Problem: at which biaxial strain in the (0001) plane does the minimum direct gap of K6ZnTe4 (P6_3mc) reach 2.36 eV, within 0.01 eV? We answer this with calculations using HSE06@PBE in GPAW. The crystal structures were relaxed beforehand with PBE. Only the settings -2, -1, 0, +1 and +2 % are available for the calculations.

The first run is at +2 %. It gives 2.16 eV.
A first result below the target at the outermost setting leaves only one direction open. The search therefore turns to 0 % and finds 2.29 eV.
A linear estimate from the last two runs gives about -1.1 %. The nearest setting we can use is -1 %. There the value is 2.36 eV.
We are done. The setting -1 % gives 2.36 eV, which meets the target of 2.36 eV. In total we needed three runs.